Calculations with SevenNet-0 in SevenNet serve to establish the biaxial strain in the (0001) plane at which Ti2FeNiO6 (R3) attains a strain normal to the plane of 2.2 %, within 0.2 %. The available runs are restricted to the settings -2, -1, +1 and +2 %.

Starting at +2 %, the calculation returns -2.0 %. It is known that a crystal that is stretched in a plane usually gets thinner across it. With the present value too low, the appropriate next setting is +1 %, and it gives -1.0 %. A linear estimate from the last two runs places the target near -2.2 %. The closest setting available, -2 %, yields 2.1 %. The value is within the tolerance of the target, so the search stops here, after three runs in total.